A crystal with the wanted defect formation energy among point defects in crystals that contain germanium

Goal: find a crystal among 15 point defects in crystals that contain germanium with a defect formation energy of 3.7 eV ± 0.1 eV. Each candidate gets its own LDA run in CP2K.

From earlier calculations, the maximum shift of a host atom of each candidate is already known:

```
candidate,crystal structure,defect,max. shift of a host atom (Å)
Si7Ge,R3m,"Si vacancy (site 2 of 7), cell of 31 atoms",0.81
ZrGeSb,P4/nmm,"Zr vacancy, cell of 23 atoms",0.19
Ge3Sn,Cm,"Sn-on-Ge antisite (site 2 of 9), cell of 24 atoms",0.15
Si6Ge7Sn,R3,"Sn-on-Si antisite (site 1 of 2), cell of 28 atoms",0.16
Ge,diamond,"H interstitial, cell of 33 atoms",0.44
Ge3TeSeS,P3m1,"Ge-on-S antisite, cell of 24 atoms",0.08
Si3Ge,Pmn2_1,"Ge vacancy, cell of 31 atoms",0.51
GeTe,Cm,"Te vacancy, −1.6% biaxial strain in the (10-10) plane, cell of 31 atoms",0.64
SiGe,Imm2,"Ge vacancy (next to 2 Ge and 2 Si), cell of 29 atoms",0.46
Si5Ge3SnC3,Cm,"Si vacancy (site 1 of 5), cell of 23 atoms",0.86
ZnGeP2,I-42d,"Zn vacancy, cell of 31 atoms",0.22
SiGe5N8,I-4,"H interstitial, cell of 29 atoms",0.12
SiGe4Sn,Cm,"Sn-on-Ge antisite (site 8 of 8), cell of 36 atoms",0.13
GeSeS,–,"S vacancy, sheet, cell of 35 atoms",0.28
Mg6SiGe2,Immm,"Si interstitial, cell of 37 atoms",0.35
```

Earlier results for point defects in crystals that contain germanium show that those with a larger maximum shift of a host atom mostly have a higher defect formation energy as well. That guides which candidate to try.

I started with the Si interstitial in Mg6SiGe2, which gives a defect formation energy of 2.6 eV. The result is below the target, so the next candidate should have a larger maximum shift of a host atom. The Ge vacancy in Si3Ge has 0.51 Å and comes out at 3.7 eV. This crystal fits the target of 3.7 eV. The search ends here.